## Dependence of the lattice parameter c of HfS2 (R-3m) on share of Hf replaced by Zr

This section determines the share of Hf replaced by Zr at which the lattice parameter c of HfS2 (R-3m) reaches 17.9008 Å, within 0.0020 Å. The question is answered by calculations with rev-vdW-DF2 in VASP 6.6.1. For this purpose, computations are limited to the values 0, 25, 50, 75 and 100 %.

An initial calculation at 75 % yields 17.8753 Å. This value is too low, and a single run does not indicate in which direction to proceed. A second run is therefore made at 100 %, giving 17.8666 Å. According to a linear estimate from the last two runs, the target lies at about 2 %. The calculation is carried out at 0 %, the nearest available setting, and produces 17.9005 Å. This value lies within the tolerance, and the search concludes.